**Searching crystals of three elements for a given band gap**

Target: a band gap of 2.1 eV, with a tolerance of 0.2 eV, from a pool of 13 crystals of three elements. We calculate candidates one by one with HSE06 in VASP. Earlier calculations give the mean nearest-neighbour distance of each candidate. The table below lists them.

| candidate | structure | mean nearest-neighbour distance (Å) |
|---|---|---|
| SrCrO2 | P4/mmm | 2.156 |
| LiLaO2 | P6_3/mmc | 1.942 |
| AlAgO2 | R-3m | 1.966 |
| Cd4Te3Se | Cm | 2.756 |
| GePbTe2 | Pm | 2.887 |
| CsNO3 | R3m | 1.634 |
| HfIrAs | half-Heusler | 2.624 |
| Al2PtIr | Heusler | 2.624 |
| Sr2HfSe4 | I4/mmm | 2.708 |
| ScBN2 | R3m | 1.700 |
| Hf3SnO8 | I-42m | 2.022 |
| TaNbC2 | P-6m2 | 2.223 |
| Zn2SnO4 | Cmmm | 1.965 |

For crystals of three elements, earlier results point to a pattern: when the mean nearest-neighbour distance is larger, the band gap is mostly smaller. We choose candidates with that in mind.

Starting with GePbTe2, we get 0.9 eV. The result falls short, so we pick Al2PtIr, whose mean nearest-neighbour distance is smaller at 2.624 Å. We get 0.0 eV. Against the rule of thumb, Al2PtIr landed further from the target. The mean nearest-neighbour distance clearly is not the whole story, so we keep going. Since that is too low, we choose SrCrO2, with a smaller mean nearest-neighbour distance of 2.156 Å, and obtain 2.0 eV. That matches the target 2.1 eV within the tolerance, so this is the crystal we wanted.